This record follows a search for the biaxial strain in the (001) plane that brings the density of LiCdAu2Pt4 (Pmmm) to 16.67 g/cm³, within 0.01 g/cm³. All runs used PET-MAD-S 1.6 in UPET 0.3.1. Keep in mind that runs exist for -1.2, 0, +1.2 and +2.4 % only.

We start at 0 %, which gives 16.76 g/cm³. We know that stretching a crystal usually lowers its density. With the value too high, the next run uses +1.2 % and gives 16.67 g/cm³. The result lies within the tolerance, and no further runs are needed.